### Which of the films that contain phosphorus has the required ionisation energy?

Here we search 8 films that contain phosphorus for an ionisation energy of 5.86 eV, allowing 0.04 eV either way. Every calculation is an r2SCAN run in VASP, made for one candidate before moving on. Before these calculations were made, each structure was relaxed using PBEsol.

The table below gives the band gap of each candidate, taken from earlier calculations.

```
candidate	crystal structure	film	band gap (eV)
B2PN(11-20)	P3m1	5.8 Å	1.10
Mg3P2(11-20)	P-3m1	10.3 Å	1.31
In2PBr(100)	Pmn2_1	8.3 Å	0.69
Al3AsP2(11-20)	P3m1	3.9 Å	2.46
Ga2PN(100)	Pmn2_1	7.0 Å	2.31
HgP2(11-20)	P6_3/mmc	4.9 Å	1.17
Ga2AsP(11-20)	R3m	3.9 Å	1.96
Al6Sb3AsP2(010)	Cm	18.6 Å	0.64
```

Among films that contain phosphorus, a larger band gap has mostly gone with a higher ionisation energy in earlier results, and this guides which candidate to try. Starting with Al3AsP2(11-20), the calculation gives 6.16 eV. That is too high, so we turn to a crystal with a smaller band gap: Ga2AsP(11-20), whose band gap is 1.96 eV. It gives 5.61 eV. From a linear estimate, a band gap of about 2.19 eV should hit the target. Of the remaining crystals, Ga2PN(100) is closest at 2.31 eV, and its result is 5.84 eV. With this result we have found the crystal sought, and the search ends.